## Finding the biaxial strain in the (010) plane that gives MnZnPI (Cm) a chosen density

In this part I wanted to find out at which biaxial strain in the (010) plane the density of MnZnPI (Cm) reaches 4.22 g/cm³, within 0.01 g/cm³. To answer this I ran calculations with PBE in GPAW 26.7.0. Runs were possible only at 0, +0.75, +1.5 and +2.25 %, so I had to choose from these values.

I began with a run at +0.75 %, which gave 4.32 g/cm³.

Because stretching a crystal usually lowers its density, and my value was too high, I tried +2.25 % next and obtained 4.23 g/cm³. The result is within the tolerance, which ended the search after two runs.